**The ionisation energy of films that contain silver compared with a target value**

The task is to find, among 9 films that contain silver, one with an ionisation energy of 6.16 eV, to within 0.07 eV. Each candidate is calculated separately with PBE in GPAW 26.7.0. Values of the band gap for all candidates, known from earlier calculations, are given here.

| candidate | crystal structure | film | band gap (eV) |
|---|---|---|---|
| AgBiS(010) | Pnma | 4.4 Å | 0.485 |
| Ag2Te(001) | P2_1/c | 7.7 Å | 0.502 |
| YAgF4(11-20) | R-3m | 7.9 Å | 2.680 |
| NaAgO(110) | half-Heusler | 6.0 Å | 0.466 |
| Na3Ag2Cl5(100) | C2/m | 5.7 Å | 2.324 |
| LiAg3Br4(010) | C2/m | 4.1 Å | 2.665 |
| Ag2CO3(001) | P2_1/m | 15.0 Å | 0.786 |
| CuAgS(010) | Cmcm | 6.8 Å | 0.685 |
| InAgS2(110) | I-42d | 8.4 Å | 1.179 |

To choose among the candidates, we use what earlier results for films that contain silver show: a larger band gap mostly comes with a higher ionisation energy.

We begin with Ag2CO3(001). Its ionisation energy comes out as 6.07 eV. That is too low, so the next candidate has a larger band gap: InAgS2(110), with 1.179 eV. It gives 5.84 eV. Contrary to the rule of thumb, InAgS2(110) takes the value further from the target. Clearly the band gap is not the only factor, and we go on. Since the result lies below the target, we turn to a crystal with a larger band gap. This is Na3Ag2Cl5(100), at 2.324 eV, and it gives 6.17 eV. This crystal is the one that was looked for, so the search ends here.